### Setting the band gap of Mg2GeSe2O2 (Cm) by adjusting the strain along [010] under uniaxial stress

The question here is at which strain along [010] under uniaxial stress the band gap of Mg2GeSe2O2 (Cm) reaches 0.45 eV, to within 0.01 eV. We answer it with PBEsol calculations in VASP 6.6.1. Only the settings -4.5, -3, -1.5 and 0 % are available for runs.

A first calculation at 0 % yields 0.63 eV.

The first setting tried sits at the edge of the range, and the result was too high. Only settings on one side are left to try. -1.5 % comes next and yields 0.58 eV.

A straight line through the last two runs reaches the target at about -5.4 %. The nearest available setting is -4.5 %, which gives 0.45 eV.

That is close enough to the target of 0.45 eV, and the search stops after three runs.